For 11 crystals of space group Cmmm, the question is which one reaches a formation energy of -1.547 eV/atom within 0.090 eV/atom. One candidate after another is calculated with PBEsol, using GPAW 26.7.0. Known values of the mean atomic mass for all candidates appear in the table below.

```
candidate    mean atomic mass (u)
Fe2Ni9Pt                     69.6
NbW3Si8                      72.4
MgZnF4                       27.6
Hf3TiGe4                    109.2
VWSe4                        91.8
ZrGeO4                       38.0
PtRuO4                       60.0
TaVO4                        49.3
Al6Ni2CuPt3                  77.3
TiSnS4                       49.1
VPbO4                        53.7
```

Earlier results for crystals of space group Cmmm show that those with a higher mean atomic mass mostly have a higher formation energy, and this guides the choice. As a starting point, VWSe4 is calculated, giving a formation energy of -0.344 eV/atom. The value is above the target. Moving to a lower mean atomic mass, the search turns to PtRuO4 (60.0 u), which gives -0.835 eV/atom. This is too high, so a crystal with a lower mean atomic mass comes next: ZrGeO4, whose mean atomic mass is 38.0 u. It gives -2.544 eV/atom. A straight line through the last two results places the target at a mean atomic mass of about 50.8 u. Of the remaining candidates, TaVO4 comes closest (49.3 u), and it gives -2.593 eV/atom. With TaVO4, the value moves away from the target despite the rule of thumb, so the mean atomic mass cannot be all that counts. The search proceeds. Since the result falls short of the target, the next candidate is VPbO4, with a higher mean atomic mass of 53.7 u. Its result is -1.574 eV/atom. That crystal meets the target of -1.547 eV/atom, and the search stops here.